We seek the biaxial strain in the (010) plane at which V2CdO6 (C2/m) has a band gap of 2.127 eV, to within 0.010 eV. The answer comes from PBEsol calculations run in GPAW 26.7.0. Runs can be carried out at 0, +1, +2 and +3 %, and at no other setting.

At +2 %, the first calculation gives 2.266 eV. The result lies above the target. A single run gives no direction, so the next run is at +1 %. This yields 2.193 eV. A linear estimate based on the two most recent runs gives about +0.1 %. The nearest setting available is 0 %, and the result there is 2.121 eV. This result is within the tolerance. No further run is needed.